At what strain along [010] under uniaxial stress does the minimum direct gap of GeSn3O8 (Cmmm) reach 0.736 eV, within 0.006 eV? Calculations with PBE in CP2K 2026.2 answer this question. A separate relaxation with PBEsol supplied the crystal structures. Runs are possible at -1, 0, +1 and +2 % and at no other setting.

At +2 %, the calculation yields 0.649 eV. With the first run at the edge of the range and its value too low, one side of the range is closed. The next run is at 0 %. Its value is 0.734 eV. This value is close enough to the target of 0.736 eV. No further run is needed.